**Matching a set degree of spin polarisation near the Fermi level across crystals of space group R3m**

Candidates are calculated one after another until one has a degree of spin polarisation near the Fermi level of 49.69 %, within 2.00 %. The pool holds 9 crystals of space group R3m. The method is PBE in the unnamed plane-wave code. Each candidate has a mean nearest-neighbour distance from earlier calculations. These values are collected in the table.

```
candidate	mean nearest-neighbour distance (Å)
Co4Ni2Rh	2.4893
VBiO3	2.0135
Co3Cu2Pt3	2.5665
AlInCuO4	1.9532
Co3Ni2Pt3	2.5521
Fe2Co2Ni	2.4878
Ni2Pd2Pt3	2.6481
GaInCuO4	1.9950
Fe2Co3Pt3	2.5587
```

The choice of candidate follows a rule for crystals of space group R3m. In earlier results, a larger mean nearest-neighbour distance mostly came with a lower degree of spin polarisation near the Fermi level. The search starts with Ni2Pd2Pt3. The result is 46.33 %. The value is too low. The search moves to a smaller mean nearest-neighbour distance. For Co3Cu2Pt3, with 2.5665 Å, the result is 49.65 %. This is the crystal sought. The search stops after two runs.